Our goal was a mean nearest-neighbour distance of 2.119 Å, within 0.002 Å, for Ti3CN2 (Immm). The question was which biaxial strain in the (001) plane gave this, and we found out by calculation with PBE in VASP 6.6.1. We could only run calculations at -2.4, -1.6, -0.8 and 0 %, so we limited the search to these settings.

We began with a run at 0 %, which gave 2.129 Å. We were too high at this stage. Since stretching a crystal usually moves its atoms apart, we moved to -1.6 %, on the side that should correct this. That run gave 2.101 Å. We drew a straight line through the last two results. It crossed the target at about -0.57 %, so we ran the nearest available setting, -0.8 %, and got 2.118 Å. That result fell within the tolerance of the target, and we ended the search after three runs.